The question addressed is at which pressure the median optical transition energy of Mg2C3 (Pnnm) comes to 6.14 eV, within 0.02 eV. It is answered with HSE06+BSE calculations in VASP 6.6.1. Before these calculations, the structures were relaxed with HSE06. No settings other than 0, 3, 6 and 12 GPa can be used for runs.

The search is started at 12 GPa, where 6.58 eV is obtained. 3 GPa was chosen next and gave 6.27 eV. It was selected because the first run, made at an extreme setting, gave a value that was too high, which leaves only the settings on one side. The last two runs, joined by a straight line, point to about -0.8 GPa. The nearest setting that can be used is 0 GPa, where 6.13 eV is found. This lies within the tolerance of the target, and the search is stopped here.